## Tuning the electron affinity of ZnSe (wurtzite) by thickness of a film with (10-10) faces

For ZnSe (wurtzite), the aim is an electron affinity of 3.5 eV within 0.1 eV, reached by varying the thickness of a film with (10-10) faces. The runs use PBE in VASP 6.6.1. Runs can be carried out at 3.5, 7, 10.5 and 14 Å, and at no other setting.

The first run, at 7 Å, gives 3.9 eV. As the value exceeds the target and the direction of change is not yet known, a further run at 3.5 Å is made. It yields 3.5 eV. The target of 3.5 eV is thereby met within the tolerance, and the search ends after two runs.